Finding the share of Mo replaced by Ta that gives MoSe2 (P6_3/mmc) a target density

We want the density of MoSe2 (P6_3/mmc) to come to 7.7 g/cm³, give or take 0.1 g/cm³, and we look for the share of Mo replaced by Ta that does this. Each run is a rev-vdW-DF2 calculation in VASP 6.6.1. Keep in mind that runs are possible only at 0, 25, 50, 75 and 100 %.

We begin with 100 %, which gives 8.4 g/cm³.
The first run used a setting at one end of the range, and its value came out too high. That leaves only settings on one side, so the next run uses 75 %, which gives 8.1 g/cm³.
The linear estimate from the two latest results is about 42 %. The closest setting to that is 50 %, which gives 7.7 g/cm³.
With this, we are within the tolerance of the target, and no further runs are needed.